For Ba2TiSnO6 (P4/mmm) I look for the biaxial strain in the (110) plane that brings the density to 6.761 g/cm³, give or take 0.010 g/cm³, using PBEsol in VASP. Runs are possible at -2.25, -1.5, -0.75 and 0 % only, so I have to work with those points.

Starting point: −0.75 %, giving 6.729 g/cm³. The value so far is too low. Since stretching a crystal usually lowers its density, I moved to −1.5 %, which gives 6.800 g/cm³. Neither −1.5 % nor −0.75 % gets within the tolerance of the target, although 6.761 g/cm³ lies between their results and no setting lies between them. I record −0.75 % as closest, at 6.729 g/cm³. By linear interpolation, 6.761 g/cm³ would be reached at about −1.09 %.